We look for the share of Br replaced by I that brings the Young's modulus of LiBr (rock salt) to 54 GPa, to within 1 GPa, with LDA calculations run in Quantum ESPRESSO 7.5. Runs can be done only at 0, 25, 75 and 100 %.

The first run, at 75 %, gives 44 GPa. The value is too low, and with only one run the direction is open, so a second run is made at 0 %. Result: 54 GPa. The result is close enough to 54 GPa, and the search ends here.